Finding the strain along [100] under uniaxial stress that gives Al3Co (P4/mmm) the wanted maximum zone-centre phonon frequency without LO shift

I wanted to find the strain along [100] under uniaxial stress at which Al3Co (P4/mmm) had a maximum zone-centre phonon frequency without LO shift of 308.02 cm⁻¹, to within 0.40 cm⁻¹, and ran PBE calculations in VASP to find it. I was limited to runs at -1.2, 0, +1.2 and +2.4 %, so no intermediate settings were tried.

The first run, at -1.2 %, gave 310.54 cm⁻¹. The result from the first run, made at an end setting, was too high. Because no setting existed past that end, the search could only continue in one direction, and +1.2 % gave 305.06 cm⁻¹.

The last two runs, joined by a straight line, pointed to about -0.1 %. The closest setting I could use was 0 %, and it gave 308.12 cm⁻¹. Since that was close enough to 308.02 cm⁻¹, no further runs were needed.